### Selecting a crystal by its density from among crystals that contain gallium

We search 13 crystals that contain gallium for one whose density equals 2.923 g/cm³ within 0.100 g/cm³. Each candidate requires a calculation with RPBE, carried out in GPAW 26.7.0.

The table below lists the candidates together with their mean atomic mass, which is already known.

| candidate | mean atomic mass (u) |
|---|---|
| Al5GaAs6 (Pmm2) | 55 |
| ScAlGaBP4 (P1) | 35 |
| AlGa2SbAs2 (Imm2) | 73 |
| LuAlGaN3 (Imm2) | 52 |
| Ga2AsP (R3m) | 61 |
| GaP (R-3m) | 50 |
| GaInAsP (R3m) | 73 |
| GaInN2 (P3m1) | 53 |
| AlGa2BP4 (Pm) | 38 |
| AlGa2P3 (I-4m2) | 43 |
| AlGa2Sb3 (I-4m2) | 89 |
| AlGa2As3 (I-4m2) | 65 |
| GaAs (rock salt) | 72 |

For crystals that contain gallium, earlier results indicate that a higher mean atomic mass mostly goes with a higher density, and the choice of candidates is guided by this.

For GaInAsP, taken first, the result is 4.660 g/cm³. The value is above the target, which points to a lower mean atomic mass. Accordingly, GaInN2 (mean atomic mass 53 u) is calculated and gives 6.150 g/cm³. For GaInN2, the value moved away from the target, contrary to the rule of thumb. Evidently the mean atomic mass does not decide the outcome alone, and the search goes on. Since the value lies above the target, ScAlGaBP4 follows, with its lower mean atomic mass of 35 u. It yields 2.884 g/cm³. This agrees with the target of 2.923 g/cm³ within the tolerance, which identifies the crystal sought after three runs.